This section identifies which of 12 crystals that contain nitrogen has a band gap of 5.6 eV, within 0.2 eV. We calculated candidates one by one with GLLB-SC in GPAW 26.7.0. We took the structures from earlier relaxations with PBE. Below, the candidates are listed with their known mean atomic mass.

| candidate | structure | mean atomic mass (u) |
|---|---|---|
| Si3Ge2SnN8 | Pm | 33 |
| Mg2GeSnN4 | Pc | 37 |
| ZnSnN2 | Pna2_1 | 53 |
| BN | wurtzite | 12 |
| GeSn2N4 | P2_1/m | 52 |
| Ga5InN6 | R3 | 46 |
| Al7InN8 | Pm | 26 |
| Hf2GeN4 | Pm | 69 |
| Ga3InN4 | Amm2 | 48 |
| Si3GePb2N8 | Pm | 49 |
| Y2Al3BN6 | P3m1 | 29 |
| NaNO3 | R-3c | 17 |

Earlier results for crystals that contain nitrogen show that those with a higher mean atomic mass mostly have a smaller band gap. We used this to guide the choice. For Ga5InN6, the first candidate, the band gap is 2.2 eV. To raise the result, we chose NaNO3, whose mean atomic mass is lower (17 u). This gives 5.6 eV. It is therefore the crystal we were looking for. The search took two runs.